## How to find the pressure that gives V2MnO6 (C2/m) a wanted maximum atomic spin moment

Our question is simple to state: what pressure brings the maximum atomic spin moment of V2MnO6 (C2/m) to 4.194 μB, to within 0.009 μB? Calculations with PBE in VASP will tell us. Runs are available at 0, 4, 8, 12 and 16 GPa and at no other settings.

A first calculation at 0 GPa yields 4.217 μB. The value from the first run, made at the end of the range, is too high. The remaining settings all lie on one side, so 4 GPa comes next. It yields 4.173 μB. None of the available settings gives a result within the tolerance. The target of 4.194 μB falls between the results for 0 GPa and 4 GPa, which are neighbours. The closest is 4 GPa, with 4.173 μB. Linear interpolation between the two results suggests the target would be met at about 2.1 GPa.